Which of 13 crystals of space group F-43m has a net spin moment per atom of 0.77 μB, within 0.03 μB? The net spin moment per atom is calculated for one candidate at a time, with PBEsol in the unnamed code. Below is the mean nearest-neighbour distance of each candidate, taken from earlier calculations.

| candidate | mean nearest-neighbour distance (Å) |
|---|---|
| NaEuHfWO6 | 2.13 |
| GdInPt4 | 2.82 |
| Fe3S4 | 2.10 |
| MnInAgPd | 2.77 |
| BaSrFeBiO6 | 2.11 |
| LiMn4CuS8 | 2.26 |
| CrCoRuSi | 2.48 |
| GaMo4Se8 | 2.44 |
| CrFeCoGe | 2.44 |
| MgCr4CdSe8 | 2.52 |
| TiNi4SiO8 | 1.82 |
| Fe2NiSn | 2.57 |
| MnCoRuSi | 2.48 |

A rule from earlier results applies to crystals of space group F-43m. Those with a larger mean nearest-neighbour distance mostly have a larger net spin moment per atom. So the mean nearest-neighbour distance guides the choice.

For Fe2NiSn, the first candidate, the calculation gives 1.26 μB. That is too high. So a crystal with a smaller mean nearest-neighbour distance comes next: NaEuHfWO6, whose mean nearest-neighbour distance is 2.13 Å. It gives 0.69 μB. A straight line through the last two results puts the target at a mean nearest-neighbour distance of about 2.19 Å. Of those left, LiMn4CuS8 comes nearest, at 2.26 Å. It gives 0.71 μB. That is too low. So a crystal with a larger mean nearest-neighbour distance comes next: GaMo4Se8, whose mean nearest-neighbour distance is 2.44 Å. It gives 0.06 μB. The result for GaMo4Se8 moved away from the target. The rule of thumb failed here. Mean nearest-neighbour distance is not all that counts. The search goes on. Since the value is below the target, MgCr4CdSe8 is chosen for its larger mean nearest-neighbour distance of 2.52 Å. Its result is 0.86 μB. Too high. We move to a smaller mean nearest-neighbour distance and pick CrCoRuSi (2.48 Å). The result is 0.75 μB. It meets the tolerance. This crystal is the answer, found after six runs.